### Progress on matching a set Debye temperature among crystals of space group R3m that contain sulfur

We set out to find which of 11 crystals of space group R3m that contain sulfur has a Debye temperature of 163.4 K, within 4.0 K, calculating the Debye temperature with SevenNet-l3i5 in SevenNet 0.13.0 for one candidate at a time.

Below, each candidate appears with its mean atomic mass, which was available from the outset.

```
candidate   mean atomic mass (u)
Zn5Te4S                     86.9
MgHg3Se2S2                 106.0
Cd5Te2SeS2                  96.0
Zn7SeS6                     52.1
ZrHf2SnS8                   68.6
Zn5Hg2TeS6                  74.9
AlW3MoS8                    71.6
Mg5Te4S                     66.4
AlTlSeS                     85.6
MgPbSeS                     85.6
AlWMo3S8                    58.1
```

Within crystals of space group R3m that contain sulfur, earlier results show the mean atomic mass and the Debye temperature moving in opposite directions for the most part, with a higher mean atomic mass mostly meaning a lower Debye temperature, and this informed the order of the search.

For Zn5Te4S, the first candidate, the Debye temperature turned out to be 213.8 K.

This is too high, so we turned next to a crystal with a higher mean atomic mass, namely MgHg3Se2S2, whose mean atomic mass is 106.0 u. It gave 165.7 K.

With this result the sought crystal had been found, and no further candidates were examined.